## Search over the thickness of a film with (110) faces for a specified electron affinity in GaAs (zinc blende)

This workflow searches for the thickness of a film with (110) faces that brings the electron affinity of GaAs (zinc blende) to 4.153 eV (tolerance 0.020 eV). Each run is a PBE calculation in the unnamed plane-wave code. Only the settings 4.1, 8.1, 12.2 and 16.3 Å are available for runs in this workflow.

The first run, at 12.2 Å, gives 4.028 eV. Since the value is too low and one run gives no sense of direction, 4.1 Å is tried next. The result is 3.712 eV. The value has moved further from the target, so the search continues on the other side, at 16.3 Å. The result is 4.157 eV. The result is close enough to 4.153 eV, and the search stops here after three runs.